The aim is to find the pressure at which Y2Al8Co (P4/mmm) has a mean nearest-neighbour distance of 2.62 Å, to within 0.01 Å. Calculations use rSCAN in VASP 6.6.1. We can run the calculation at 0, 5, 10 and 15 GPa, but not at any other setting.

The first run, at 0 GPa, gives 2.73 Å. The current result is too high, and pressure usually brings the atoms closer together. The search accordingly continues with 10 GPa and obtains 2.66 Å. From the last two runs, a linear estimate gives 15.7 GPa. At 15 GPa, the closest available setting, the result is 2.62 Å. That meets the target of 2.62 Å within the tolerance. The search ends after three runs.

Below, the runs described above are listed in the sequence in which they were made.

```
pressure (GPa)  mean nearest-neighbour distance (Å)
0                                              2.73
10                                             2.66
15                                             2.62
```